The question is which strain along a shortest lattice vector under uniaxial stress brings the ionisation energy of GeSe (single layer) to 4.550 eV, within 0.010 eV. Each run uses HSE06@PBE in GPAW. The geometries come from an earlier relaxation with PBEsol. Available settings for runs: 0, +0.75, +1.5 and +2.25 %, and none in between.

The first run, at +0.75 %, gives 4.444 eV. This is below the target. To find the direction, a second run follows at +1.5 %, giving 4.510 eV. A straight line through the last two runs reaches the target at about +1.95 %. The nearest available setting, +2.25 %, gives 4.576 eV. The search ends without a match. The target of 4.550 eV falls between the results for +1.5 % and +2.25 %, both outside tolerance. +2.25 % comes closest with 4.576 eV, and linear interpolation puts the target at about +1.95 %.